Which of 14 crystals that contain ruthenium has a formation energy of -2.299 eV/atom, within 0.090 eV/atom? The formation energy is calculated for one candidate at a time with r2SCAN in VASP 6.6.1. Earlier calculations provide the mean nearest-neighbour distance for every candidate, as shown below.

```
candidate          mean nearest-neighbour distance (Å)
TiRuCN (P6_3mc)                                   1.99
PtRuSiGe (Pmn2_1)                                 2.45
CoRu3Si8 (Pm-3m)                                  2.32
HfTaRu2O8 (C2/m)                                  2.00
FeRu2Bi (Heusler)                                 2.74
SrRuO3 (P6_3/mmc)                                 2.12
VRuCN (P6_3mc)                                    1.99
TiRuW2O8 (Cm)                                     1.94
RuW7 (Im-3m)                                      2.72
Li3PdRu3O8 (R-3m)                                 2.06
TiIr3Ru3Mo (P4mm)                                 2.69
RhRu9 (P-6m2)                                     2.64
TaRu3W4 (P4/mmm)                                  2.72
Ru2Mo2As3C (P3m1)                                 2.40
```

The choice is guided by earlier results for crystals that contain ruthenium, in which the formation energy is mostly higher where the mean nearest-neighbour distance is larger. The first candidate, TiIr3Ru3Mo, gives a formation energy of -0.355 eV/atom. The value is too high. HfTaRu2O8 is calculated next, because its mean nearest-neighbour distance of 2.00 Å is smaller. The result is -2.329 eV/atom. This crystal is therefore the one sought, and the search ends.